Target: a volume per atom of 23.10 Å³, within 0.60 Å³. The candidates are 11 crystals of space group I4/mcm. Their volume per atom is calculated one by one with PBE in CP2K 2026.2.

Known values of the mean atomic mass for the candidates are these.

| candidate | mean atomic mass (u) |
|---|---|
| In2Ag | 112.50 |
| Hf2Ge | 143.20 |
| HgPbS2 | 117.98 |
| LaGaO3 | 51.33 |
| MgZrO3 | 32.71 |
| CaOsS3 | 65.30 |
| ScBiO3 | 60.39 |
| Ta2Si | 129.99 |
| InTe | 121.21 |
| LuAlO3 | 49.99 |
| InS | 73.44 |

The candidates are crystals of space group I4/mcm. For such crystals of space group I4/mcm, earlier results link a higher mean atomic mass with a larger volume per atom in most cases. The choice relies on this link. The first candidate is LaGaO3. Its volume per atom comes out at 12.25 Å³. The result is below the target. So a crystal with a higher mean atomic mass comes next: In2Ag, at 112.50 u. It yields 23.50 Å³. Result for In2Ag: 23.50 Å³. It meets the target. The search needed two runs.